### Search among crystals that contain lead for a prescribed maximum zone-centre phonon frequency without LO shift

The maximum zone-centre phonon frequency without LO shift of 9 crystals that contain lead is computed candidate by candidate at the PBE level in VASP 6.6.1 until a value of 155.9 cm⁻¹ within 20.0 cm⁻¹ is obtained. For each candidate, the mean nearest-neighbour distance obtained in earlier calculations is summarised in the table below.

```
candidate,mean nearest-neighbour distance (Å)
Hg2PbSe2S (P-3m1),2.8974
CdPbS2 (R3m),2.6450
MnPbO3 (P6_3/mmc),2.0888
Zn2PbN2 (P-3m1),2.2394
GePb2C (P-4m2),2.4958
NbAlPb2O6 (P4/mmm),2.1067
HfTiPb2O6 (P4mm),2.0525
Si3PbC4 (P3m1),1.9223
CaHgPbSe3 (P-6),2.8929
```

Among crystals that contain lead, a lower maximum zone-centre phonon frequency without LO shift has mostly been found together with a larger mean nearest-neighbour distance in earlier work. The selection is guided accordingly.

A value of 746.7 cm⁻¹ is obtained for HfTiPb2O6, the first candidate. Since this result is too high, a crystal with a larger mean nearest-neighbour distance is selected next: Hg2PbSe2S, with 2.8974 Å, which gives 168.3 cm⁻¹. With this value, the target of 155.9 cm⁻¹ is reached, and this crystal was taken as the answer after two runs.